Target: a minimum direct gap of 0.84 eV (tolerance 0.01 eV) for AlGaInN3 (P3m1), adjusted through the pressure. Method: PBE, VASP 6.6.1. Calculations are available only at 0, 1.5, 3 and 6 GPa.

The first run, at 0 GPa, gives 0.78 eV. An end setting was used first and its value is too low. Only one side is left to search, and 1.5 GPa comes next, with 0.81 eV. A straight line through the last two runs reaches the target at about 3.0 GPa. The nearest available setting is 3 GPa, which gives 0.84 eV. The deviation from the target of 0.84 eV is within the tolerance, and the search ends after three runs.